At which share of Se replaced by S does the band gap of TaCu3Se4 (P-43m) equal 2.104 eV, within 0.020 eV? The question is answered by r2SCAN calculations in the unnamed plane-wave code. Runs are restricted to the settings 0, 25, 50, 75 and 100 %.

A first calculation at 25 % gives a value of 1.817 eV. The value lies below the target. To establish the direction, a second run is made at 50 %, with the result 1.881 eV.

The direction was correct, though the step was too small. At 75 %, further along, the result is 1.990 eV. The previous step fell short of the target in the correct direction. A run further on, at 100 %, yields 2.094 eV. The result 2.094 eV at 100 % meets the target, and the search ends after four runs.